Which of 9 crystals that contain zinc has a maximum zone-centre phonon frequency without LO shift of 220 cm⁻¹, within 10 cm⁻¹? The maximum zone-centre phonon frequency without LO shift is calculated with vdW-DF-C09 in SIESTA 5.4.2, one candidate at a time.

The table below lists the volume per atom for each candidate, as obtained in earlier calculations.

```
candidate,volume per atom (Å³)
Zn2CuO3 (P3m1),11.64
Zn3TeSe2 (I-4m2),25.02
ZnSiN2 (R3m),10.56
LiZnP (half-Heusler),15.56
Zn2AsI (R3m),26.10
MgZn2O3 (I-4m2),11.96
Cu2ZnSnSe4 (I-42m),23.67
Sc3ZnO (Pm-3m),16.00
ScZnGe (P-62m),17.08
```

The selection was guided by earlier results for crystals that contain zinc, according to which those with a larger volume per atom mostly have a lower maximum zone-centre phonon frequency without LO shift.

Starting with Sc3ZnO, a maximum zone-centre phonon frequency without LO shift of 531 cm⁻¹ is obtained.

Above target, hence a candidate with a larger volume per atom: Cu2ZnSnSe4 (volume per atom 23.67 Å³) gives 225 cm⁻¹.

The crystal sought is therefore this one. No further candidates were examined.